**Screening crystals that contain gallium by formation energy**

Among 12 crystals that contain gallium, I look for one with a formation energy of −0.4926 eV/atom, allowing 0.0500 eV/atom either way. Each candidate is calculated separately with PBE in SIESTA. The table shows the volume per atom of the candidates, taken from earlier calculations.

```
candidate	volume per atom (Å³)
Al2GaIn3As3N3 (Cm)	19.9
TiGaAgRu (I-4m2)	15.5
SrGaNi2Si (I4mm)	17.7
Al2Ga2As3N (R3m)	21.1
AlGa4As4N (R3m)	21.6
NaGa2Cd (Heusler)	21.3
Ga4In2SbAs5 (P3m1)	27.3
AlGaNi2 (P4/mmm)	12.4
GaIn3O6 (Cm)	13.9
Hf4ZnAl2Ga4Ag (P-1)	17.3
Al2Ga2SbAs3 (R3m)	25.6
ScGaO3 (R32)	11.1
```

For crystals that contain gallium, earlier results suggest that the formation energy is mostly higher where the volume per atom is larger. I let this guide the search.

For NaGa2Cd, the first crystal I calculate, the result is −0.0471 eV/atom. Since the value is too high, I choose a crystal with a smaller volume per atom, namely SrGaNi2Si at 17.7 Å³. Its result is −0.4802 eV/atom. So this is the crystal the search was after, and I stop here.